Which of 9 crystals that contain titanium has a density of 7.0 g/cm³ within 0.1 g/cm³? Candidates calculated in turn with r2SCAN using the unnamed plane-wave code.

Table of candidates with mean atomic mass, known in advance:

| candidate | mean atomic mass (u) |
|---|---|
| Ba2HfTiO6 (Pmm2) | 59.7 |
| Mg2TiSnO6 (Pmm2) | 31.1 |
| HfTiPb2N4 (Cm) | 87.1 |
| BaTi2PbO6 (Amm2) | 53.6 |
| La2ScTiO6 (I4/m) | 46.7 |
| ZrHfTiN3 (Imm2) | 59.9 |
| TiAlMo2 (P4/mmm) | 66.7 |
| HfTiN2 (P4/nmm) | 63.6 |
| Ti6TaNb5Al12 (I4mm) | 52.4 |

For crystals that contain titanium, earlier results give a trend: where the mean atomic mass is higher, the density is mostly higher. The choice of candidates follows this. Mg2TiSnO6 first. Result 3.9 g/cm³. This is too low, so the next candidate has a higher mean atomic mass: BaTi2PbO6, with 53.6 u. It gives 7.0 g/cm³. This is the crystal sought. Search closed.